At which number of layers does WSe2 (P6_3/mmc) reach a band gap of 1.020 eV, within 0.030 eV? This is answered with rev-vdW-DF2 calculations in VASP. Only the settings 1, 2, 3 and 5 layers are available for calculation.

The search starts at 2 layers, which gives 1.315 eV. The value lies too high. To find which way to go, the next run is at 1 layer, and it gives 1.621 eV. The result moved away from the target. A run on the other side, at 5 layers, gives 1.028 eV. The deviation from 1.020 eV is within the tolerance. In total, the search took three runs.